This search looks among 10 crystals that contain aluminium for a bulk modulus of 195.6 GPa, within 5.0 GPa, calculating one candidate at a time with PET-OMat-S in UPET.

For the candidates, earlier calculations provide the formation energy listed here.

```
candidate            formation energy (eV/atom)
ScAl2Ga2N5 (C2/m)                        −0.868
Al6PtRh4Ir (P4/mmm)                      −1.031
Sc2AlIn3N6 (P31m)                        −0.759
Al4As3P (Pm-3m)                          −0.216
Al6Co2Ni (P-31m)                         −0.243
TaAl (P4/mmm)                            −0.226
Al7As6P (Imm2)                           −0.499
MnAlCo2 (Pm-3m)                          −0.341
Al2SbAs (P3m1)                           −0.273
Zn3Al5Au4 (P-42m)                        −0.319
```

Earlier results for crystals that contain aluminium show that those with a higher formation energy mostly have a lower bulk modulus, and this guides the choice.

The first candidate is Al2SbAs, with a bulk modulus of 57.2 GPa. Al6PtRh4Ir follows, as its formation energy of −1.031 eV/atom is lower and the last result was too low. The result is 192.9 GPa. With the target of 195.6 GPa met within the tolerance, this crystal is the one that was looked for.